Target: a volume per atom of 15.53 Å³ for WMoPb2O8 (I-4), tolerance 0.01 Å³. Variable: strain along [110] under uniaxial stress. Calculations: PET-OMat-S in UPET. Only the settings -3, -2, -1 and 0 % can be run.

Run 1 at 0 %: 15.64 Å³. Status: too high. Because stretching a crystal usually gives it more volume, the search moves to −2 %, which yields 15.54 Å³. This is within tolerance of the target, and the search ends.